The aim of this part is to find the strain along [001] under uniaxial stress at which the band gap of ZrHfO4 (Pmmn) reaches 4.096 eV, to within 0.004 eV, using PBEsol calculations in SIESTA. The crystal structures used here had already been relaxed with PBE before these calculations were carried out. Only the settings -0.8, 0, +0.8 and +1.6 % were available for the runs.

Starting at 0 %, the calculation returns 4.085 eV. As the value so far is too low and one run gives no direction, a second calculation at -0.8 % was carried out, with the result 4.023 eV. The last step went in the wrong direction, so the next run was made on the other side at +1.6 %, which gives 4.124 eV. A straight line through the last two runs reaches the target at about +0.93 %, so the next run was made at the nearest available setting, +0.8 %, which gives 4.104 eV. Neither 0 % nor +0.8 % meets the tolerance, although the target of 4.096 eV lies between their results and the two settings are neighbours. The closest result is 4.104 eV, from +0.8 %. Drawing a straight line between both results gives about +0.46 % for the target.